### The share of Cl replaced by I that gives LiCl (rock salt) a chosen refractive index

Runs with PBE in VASP determine the share of Cl replaced by I at which LiCl (rock salt) has a refractive index of 2.04, within 0.02. Only the settings 0, 25, 50, 75 and 100 % are available for this search.

The initial setting is 25 %, and the result is 1.79.

Too low so far. Since one run cannot show the direction, the search tries 75 % next, which gives 1.95.

Continuing the same way, the search tries 100 %, which yields 2.03.

This result is close enough to 2.04, and the search ends after three runs.